Exercise: search 10 crystals of space group Pmn2_1 for a formation energy of −0.7476 eV/atom. The tolerance is 0.0400 eV/atom. We calculate one candidate at a time with PBE+D3(BJ) in GPAW.

We already know the mean nearest-neighbour distance for every candidate from earlier calculations. They are collected in the following table.

```
candidate,mean nearest-neighbour distance (Å)
PbO,2.2427
WMoSe4,2.5400
WMoTe4,2.7313
VReTeS3,2.4022
TaBiTe4,2.8233
ZrPbPBr,2.6601
WMoS4,2.4091
Al2SbAs,2.5051
NbBiTe4,2.8204
CuSbCl2F2,2.1641
```

For crystals of space group Pmn2_1, earlier results link the mean nearest-neighbour distance to the formation energy. A larger mean nearest-neighbour distance mostly comes with a higher formation energy. The search follows this trend. The first candidate is Al2SbAs. Its formation energy comes out as −0.2298 eV/atom. This is too high. So we choose a crystal with a smaller mean nearest-neighbour distance: PbO, with 2.2427 Å. It gives −1.0976 eV/atom. The linear estimate gives a mean nearest-neighbour distance of 2.3485 Å. The best match left is VReTeS3, at 2.4022 Å. The calculation gives −0.7344 eV/atom. This is within the tolerance. So this crystal is the one we were looking for.